# Young's modulus of ScIn3O6 (R3) as a function of share of In replaced by Al

At which share of In replaced by Al does the Young's modulus of ScIn3O6 (R3) reach 191.6 GPa, within 6.0 GPa? We answer this with calculations using SevenNet-l3i5 in SevenNet. For this question, the set of allowed settings is fixed: 0, 33.3, 66.7 and 100 %.

We start at 0 %. The result is 162.2 GPa. The result of the first run, made at the edge of the range of settings, was below the target. This leaves settings on one side only. Of these, 33.3 % is run next, with the result 189.4 GPa. No further runs are needed, because this value is within the tolerance. In total, the search took two runs.